### Target volume per atom of Ga2In3P5 (R3m) and the strain along [11-20] under uniaxial stress that yields it

We search for the strain along [11-20] under uniaxial stress at which the volume per atom of Ga2In3P5 (R3m) reaches 24.383 Å³ within 0.020 Å³, using PET-OMat-S calculations in UPET 0.3.1. The available settings are limited to -1.5, -0.75, 0, +0.75 and +1.5 %.

A first run at 0 % gives a value of 24.198 Å³. So far the result is too low. From physics, stretching a crystal usually gives it more volume. This points to +0.75 %, and the run gives 24.285 Å³.

A linear estimate from the last two runs places the target near +1.59 %. We run the closest available setting, +1.5 %, and obtain 24.374 Å³. This value is within the tolerance, which ends the search.